**Finding a crystal with a chosen minimum direct gap among crystals that contain aluminium**

Among 10 crystals that contain aluminium, we are looking for one whose minimum direct gap is 3.489 eV, to within 0.100 eV. Each candidate is calculated in turn with PBEsol in VASP 6.6.1.

Earlier calculations provide the volume per atom of every candidate, as listed here.

| candidate | structure | volume per atom (Å³) |
|---|---|---|
| Al2GaInAs3P | Amm2 | 23.43 |
| TaAl2SbO8 | P2 | 10.04 |
| Al3Sb2P | Imm2 | 26.01 |
| TaAl2PO8 | P2 | 9.04 |
| ScAl3N4 | P-43m | 11.39 |
| MgHfAl2O6 | I-42m | 9.33 |
| AlIn3AsP3 | P3m1 | 24.73 |
| La2YAlO6 | Fm-3m | 12.77 |
| Sc5Al2InN8 | I-4m2 | 13.37 |
| YAl2InN4 | P3m1 | 13.44 |

Among crystals that contain aluminium, a larger volume per atom usually goes with a smaller minimum direct gap, according to earlier results. This helps us decide which candidate to try next.

First up is La2YAlO6. Its minimum direct gap is 2.875 eV.

The result is below the target. We therefore move to a smaller volume per atom and try MgHfAl2O6 (9.33 Å³), which gives 2.994 eV.

The value lies below the target, so we turn to TaAl2PO8, whose volume per atom of 9.04 Å³ is smaller. It comes out at 3.506 eV.

This crystal matches the target of 3.489 eV, so the search ends after three runs.